This section searches 10 crystals that contain zinc for one with a formation energy of -2.801 eV/atom. A deviation of 0.090 eV/atom is allowed. Each candidate is calculated separately with PBEsol in VASP 6.6.1. Earlier calculations provide the mean nearest-neighbour distance of all candidates. These values are listed below.

```
candidate        structure  mean nearest-neighbour distance (Å)
ZnSnO2               I-42d                                 2.07
KZnAs         half-Heusler                                 2.91
Mg3ZnO4               Pmm2                                 2.01
Lu6ZnSnC2           P4/mmm                                 2.53
ZnCoS2                  Cm                                 2.22
Zn3Hg3Te4Se2            Cm                                 2.58
HfZnSi2O7               C2                                 1.70
MgZn4O5               C2/m                                 2.12
Zn2Hg2Te3S            Pmm2                                 2.56
Sc2ZnSnN4               Pm                                 2.05
```

Earlier results for crystals that contain zinc show a trend. Those with a larger mean nearest-neighbour distance mostly have a higher formation energy. We use this to guide the choice. The search begins with Zn3Hg3Te4Se2. Its formation energy is -0.289 eV/atom. Since the value is too high, the search moves to a smaller mean nearest-neighbour distance. The next candidate is HfZnSi2O7, with 1.70 Å. It gives -2.824 eV/atom. The result lies within the tolerance. This crystal is the answer, found after two runs.